The question here is at which pressure the band gap of NaCNO (R3m) reaches 4.432 eV, within 0.010 eV. We answer it with PBEsol calculations in VASP. We can run the calculation at 0, 2.5, 5, 7.5 and 10 GPa, and at no other setting.

We start at 0 GPa and obtain 4.388 eV.
Because the first run already sat at the end of the range and came out too low, every remaining setting lies on one side of it. We therefore continued with 5 GPa and obtained 4.504 eV.
A straight line through the last two runs reaches the target at about 1.9 GPa. The nearest available setting is 2.5 GPa, which gives 4.459 eV.
The search ends without a match. The target of 4.432 eV falls between the results for 0 GPa and 2.5 GPa, which are neighbours among the available settings, yet both miss it by more than the tolerance. Of the two, 2.5 GPa comes closest at 4.459 eV. Interpolating linearly, the target would be reached at about 1.5 GPa.